A crystal with a volume per atom of 10.047 Å³, within 0.600 Å³, was sought among 16 crystals of four elements. The volume per atom was calculated for one candidate after another with PBEsol in VASP 6.6.1.

The candidates are listed below together with their mean atomic mass, known from before.

| candidate | structure | mean atomic mass (u) |
|---|---|---|
| CuAg2BN2 | I4/mmm | 53 |
| Al6GaBN8 | Pm | 22 |
| Sc3Ga2InN6 | P3m1 | 39 |
| TiInAgPd | F-43m | 94 |
| Mg2CdSnO4 | P4/mmm | 43 |
| Al3CoNiRu | P-3m1 | 50 |
| Mg2Zn2CdTe5 | Imm2 | 93 |
| ZrMoSiGe | Pmmm | 72 |
| Sr2CdTeO6 | C2/m | 51 |
| BaLa2Cu2O6 | I4/mmm | 58 |
| CaMnC2O6 | R-3 | 22 |
| ScTlSeS | P2_1/m | 90 |
| Si5Ge4PbC2 | Pm | 55 |
| MnCu2SiS4 | Pmn2_1 | 42 |
| AlInAg2Se4 | P2_1 | 84 |
| Sr3HfMn2O9 | P4/mmm | 46 |

The candidates were chosen with the help of earlier results for crystals of four elements, in which a higher mean atomic mass mostly goes together with a larger volume per atom.

The first candidate taken was Mg2CdSnO4, and its volume per atom came out as 12.547 Å³.

To bring the result down, Sc3Ga2InN6 was taken next, as its mean atomic mass of 39 u is lower. It gave 13.440 Å³.

For Sc3Ga2InN6, the result went the wrong way, which shows that the mean atomic mass does not decide everything. The search was continued from there. To bring the result down, Al6GaBN8 was taken next, as its mean atomic mass of 22 u is lower. It gave 9.997 Å³.

This lies within the tolerance, and the search was stopped after three runs, with this crystal as the result.